At what share of Se replaced by S does the lattice parameter b of Ga2Se3 (Cc) come to 11.53 Å, within 0.03 Å? Calculations with PBE in GPAW answer this. Results are available solely for 0, 33.3, 50, 83.3 and 100 %.

The search starts at 33.3 %, with 11.81 Å. The value is too high, and one run does not show which way to go, so 50 % is tried next: 11.77 Å. A further step, to 83.3 %, yields 11.55 Å. As this lies within the tolerance, no further runs are needed. The search took three runs.